## Candidates from crystals of four elements with a required Young's modulus

The question here is which of 12 crystals of four elements has a Young's modulus of 60.8 GPa, within 8.0 GPa. The Young's modulus is calculated one candidate at a time with MACE-MPA-0+D3(BJ) in MACE.

The following table lists the volume per atom of each candidate, taken from earlier calculations.

| candidate | structure | volume per atom (Å³) |
|---|---|---|
| Hf2SiGeO8 | P-1 | 10.402 |
| Mg2Cd4Te3Se3 | P3m1 | 31.173 |
| LaGaB2O6 | R3 | 11.782 |
| Zr3Hf3Si2O16 | F222 | 10.651 |
| K2LaLuTe4 | C2/m | 35.311 |
| YGaInN3 | Cm | 14.760 |
| Ac4BrCl3O4 | I4mm | 20.864 |
| YScTa2O8 | P2 | 12.325 |
| Ba2TiPbO6 | P4/mmm | 14.393 |
| Cs2BiSbO4 | P1 | 23.786 |
| Al4AsP3O16 | I-4 | 15.591 |
| Hf3PtSe5S3 | P3m1 | 22.473 |

Earlier results for crystals of four elements show that those with a larger volume per atom mostly have a lower Young's modulus. This guides the choice of the next candidate.

For LaGaB2O6, the first crystal calculated, the result is 83.3 GPa. To bring the value down, we go to a larger volume per atom. The candidate Ba2TiPbO6, at 14.393 Å³, gives 197.4 GPa. Contrary to the rule of thumb, Ba2TiPbO6 lies further from the target than before. So the volume per atom does not decide alone, and we go on. To bring the value down, we go to a larger volume per atom. The candidate Cs2BiSbO4, at 23.786 Å³, gives 31.1 GPa. Following a straight line through the last two results, the target should lie near a volume per atom of 22.108 Å³. The closest remaining candidate, Hf3PtSe5S3 at 22.473 Å³, gives 55.9 GPa. This crystal therefore meets the requirement, which completes the search.